We search 13 crystals that contain hydrogen for a formation energy of 0.1783 eV/atom. The tolerance is 0.0400 eV/atom. Candidates are calculated one at a time with PET-OMat-S in UPET. The mean nearest-neighbour distance of every candidate is known from earlier calculations. Here they are.

```
candidate         mean nearest-neighbour distance (Å)
ZrSbH3 (Cmcm)                                    1.99
VH (rock salt)                                   1.97
ZnGeH6 (Imma)                                    1.69
Mg3SbH3 (Pm-3m)                                  2.63
Mg3H3N (Pm-3m)                                   2.11
SrCaH4 (Pmn2_1)                                  2.36
HfPbH6 (R-3m)                                    2.01
Sc2H2C (I-4m2)                                   2.04
Ti2HC (R-3m)                                     2.13
SrTiCuH6 (F-43m)                                 1.93
Co3NiH4 (Pm-3m)                                  1.85
ZrH2 (fluorite)                                  2.08
K6HS2Cl (C2)                                     2.89
```

The trend holds within crystals that contain hydrogen. Earlier results link a larger mean nearest-neighbour distance to a lower formation energy in most cases. So the mean nearest-neighbour distance guides the choice. The search begins with K6HS2Cl, which gives -0.9681 eV/atom. Below the target, so we move to a smaller mean nearest-neighbour distance. VH (1.97 Å) yields -0.1736 eV/atom. We are below the target. We pick a crystal with a smaller mean nearest-neighbour distance. That is ZnGeH6, with 1.69 Å, and it gives 0.2907 eV/atom. Drawing a straight line through the last two results gives about 1.76 Å for the mean nearest-neighbour distance. Of those left, Co3NiH4 (1.85 Å) is nearest: 0.0188 eV/atom. The search ends here without a match. From the results so far and the rule that guided the search, the wanted crystal should have a mean nearest-neighbour distance between 1.69 Å and 1.85 Å. None of the untried candidates has a mean nearest-neighbour distance in that range. The closest result was that of ZnGeH6, at 0.2907 eV/atom.